Among 12 crystals of space group Pmc2_1, we look for one whose minimum direct gap is 0.86 eV, give or take 0.04 eV, using rev-vdW-DF2 in VASP to calculate one candidate after another. The following table lists the volume per atom of the candidates, known from earlier calculations.

| candidate | volume per atom (Å³) |
|---|---|
| Sn2SeS | 26.0 |
| TiWO5 | 15.1 |
| Sb4Se3S3 | 25.5 |
| GePbS2 | 23.3 |
| WO2F2 | 19.5 |
| Ge4Te3Se | 26.5 |
| WSnO5 | 15.5 |
| HfWO5 | 16.2 |
| WCl2O2 | 23.7 |
| Mo2Te3S | 23.7 |
| SrGeS2 | 23.2 |
| ZrWO5 | 16.5 |

The search is guided by earlier results for crystals of space group Pmc2_1, in which a larger volume per atom usually came with a smaller minimum direct gap.

For TiWO5, the first candidate, the result is 1.29 eV. The value is above the target, so the next choice is WO2F2, with a larger volume per atom of 19.5 Å³, and it gives 3.02 eV. The value for WO2F2 moves the wrong way, showing that more than volume per atom matters. The search carries on. Since the result is too high, the search turns to Ge4Te3Se, whose volume per atom is larger at 26.5 Å³. Its result is 0.60 eV. A straight-line estimate from the last two runs calls for a volume per atom of around 25.7 Å³. Next comes Sb4Se3S3, the nearest remaining candidate at 25.5 Å³, which gives 0.94 eV. The last two results, taken along a straight line, suggest a volume per atom of about 25.7 Å³. Among the remaining candidates, Sn2SeS with 26.0 Å³ lies closest. Its result is 0.83 eV. This is the crystal the search was looking for, found after five runs.